The aim is to find, among 10 crystals that contain gallium, a crystal whose Debye temperature is 326.8 K to within 10.0 K. Candidates are calculated one after another using PET-OMAD-S in UPET. For all candidates, the mean atomic mass is available in advance, as follows.

```
candidate,structure,mean atomic mass (u)
NbGaO4,P2/c,37.8
GaAlAs2,P-4m2,61.6
ScGaInN3,P-3m1,45.3
AlGa2InP4,P-4m2,50.6
Ga4SbAs2P,Cm,72.7
GaInSbN,Pmm2,80.1
Al3Ga2InAs3P3,P1,54.4
GaBP2,P-4m2,35.6
Li2AlGaSe4,I-4,53.3
Al2GaSbAs2,Cm,65.9
```

Among crystals that contain gallium, a higher mean atomic mass has in earlier results mostly gone together with a lower Debye temperature. The search makes use of this tendency.

The search starts with NbGaO4, and the result is 536.4 K.

The value lies above the target. Moving to a higher mean atomic mass, the next choice is GaAlAs2 (mean atomic mass: 61.6 u), with the result 333.4 K.

This is the crystal that was sought, and the search ends here.